### Crystals that contain potassium screened for a given minimum direct gap

A minimum direct gap of 1.3 eV, within 0.2 eV, is looked for among 11 crystals that contain potassium. Candidates are calculated singly with AM05 in VASP. The calculations were done on structures that had previously been relaxed with r2SCAN. The mean atomic mass is already known for each candidate and is listed below.

| candidate | structure | mean atomic mass (u) |
|---|---|---|
| KNaNb2O6 | R3m | 34.4 |
| K2AgSbCl6 | Fm-3m | 52.1 |
| Rb2KAsF6 | Fm-3m | 39.9 |
| K2SnBr6 | Fm-3m | 75.1 |
| K2AgSbF6 | Fm-3m | 42.2 |
| KLaZr2O6 | P4/mmm | 45.6 |
| Rb2KScF6 | Fm-3m | 36.9 |
| K2AgSbBr6 | Fm-3m | 78.7 |
| K2AgSbI6 | Fm-3m | 106.9 |
| K3SbS4 | I-43m | 45.9 |
| K2GeF6 | P-3m1 | 29.4 |

Earlier results for crystals that contain potassium show that those with a higher mean atomic mass mostly have a smaller minimum direct gap. This was used to guide the choice of candidates.

For KNaNb2O6, the first candidate, a minimum direct gap of 2.3 eV is calculated. Too high a value is found, so the search moves to a higher mean atomic mass. For KLaZr2O6, with 45.6 u, 3.2 eV is obtained. The rule of thumb is not followed by KLaZr2O6, whose result lies further from the target. Other factors than the mean atomic mass must play a part, and the search is continued. Since the value is too high, a higher mean atomic mass is looked for. K2SnBr6 (75.1 u) is chosen and gives 1.2 eV. This crystal matches the target of 1.3 eV within the tolerance and is taken as the result of the search.